At which share of As replaced by P does the lattice parameter b of AlInBiAs (R3m) come to 4.394 Å, within 0.004 Å? We answer this with PET-OMat-S+D3(BJ) runs in UPET. The setup allows runs at 0, 33.3, 66.7 and 100 % and at no other settings.

The run at 0 % gives 4.420 Å. Since the first run already uses an extreme setting and its value is too high, the search can only move one way. 66.7 % is next and gives 4.364 Å. The linear estimate from the last two runs points to 31 %. We run at 33.3 %, the closest setting we have, and get 4.392 Å. This meets the target of 4.394 Å, so no further runs are needed.